From a pool of 13 crystals of four elements, one candidate at a time is calculated with r2SCAN+rVV10 in the unnamed code, with the goal of finding a mean nearest-neighbour distance of 1.9605 Å to within 0.0200 Å.

The candidates and their known values of the mean atomic mass are given in the following table.

| candidate | mean atomic mass (u) |
|---|---|
| CaLa2MnO6 (R-3) | 47 |
| ScAl2BiO6 (R3) | 40 |
| Ga2B2AsN3 (Pmm2) | 35 |
| Sr2LiReO6 (Fm-3m) | 46 |
| InAu4Sn2Sb (I4/mmm) | 158 |
| Al3NiCuIr (Cmcm) | 66 |
| SrLaFe2O5 (P4/mmm) | 46 |
| In2CdSnO4 (P-3m1) | 66 |
| BaHfAl2O6 (P4/mmm) | 47 |
| Li2VBiO6 (R3) | 37 |
| Sr3Ta2NbO9 (P-3m1) | 57 |
| Mg4HfSnO8 (C2/m) | 37 |
| HfGeSn2O8 (Pmm2) | 51 |

For crystals of four elements, earlier data suggest that the mean nearest-neighbour distance is mostly larger where the mean atomic mass is higher, which is used to direct the search.

1. For the first candidate, SrLaFe2O5, the calculated mean nearest-neighbour distance is 2.1166 Å.
2. Since the result lies above the target, the next candidate should have a lower mean atomic mass. The choice is Ga2B2AsN3 (35 u), giving 1.7086 Å.
3. From a linear estimate through the last two points, the target should lie at a mean atomic mass of approximately 42 u. We therefore calculate ScAl2BiO6 (40 u), the nearest remaining candidate, obtaining 1.9493 Å.

The target is reproduced within the tolerance, and this crystal is accordingly selected.